# The biaxial strain in the (001) plane that gives Na2HgI4 (I-4) a chosen strain normal to the plane

Runs with r2SCAN in VASP search for the biaxial strain in the (001) plane that brings the strain normal to the plane of Na2HgI4 (I-4) to −3.75 %, within 0.40 %. Runs are possible only at -2, -1, +1 and +2 %.

At −1 %, the first result is 2.07 %. The value so far is too high. Since a crystal that is stretched in a plane usually gets thinner across it, the next setting is +1 %. It gives −1.82 %. By a linear estimate, the target lies near +2.0 %. The next run uses the nearest setting, +2 %, and returns −3.48 %. Close enough to −3.75 %. The search stops after three runs.